### Finding the pressure at which CaCO3 (R-3c) reaches the wanted elastic constant C33

The question was what pressure brings the elastic constant C33 of CaCO3 (R-3c) to 101 GPa, give or take 1 GPa. I searched for the answer with PBEsol in VASP. Any run I do has to be at one of 0, 2.5, 5 and 7.5 GPa, as no other settings are possible.

My first run, at 7.5 GPa, gave 108 GPa.

The value from my first run was too high, and that run had used the last setting available in that direction. That left one side only, so I tried 2.5 GPa and got 94 GPa.

Following a straight line through the last two results, I expected the target near 5.0 GPa. So I tried 5 GPa, the nearest setting, and got 101 GPa.

This meets the target of 101 GPa within the tolerance, and I ended the search after three runs.

For reference, this table lists every run from above in the order it was made.

```json
[
  {"pressure (GPa)": 7.5, "C33 (GPa)": 108},
  {"pressure (GPa)": 2.5, "C33 (GPa)": 94},
  {"pressure (GPa)": 5, "C33 (GPa)": 101}
]
```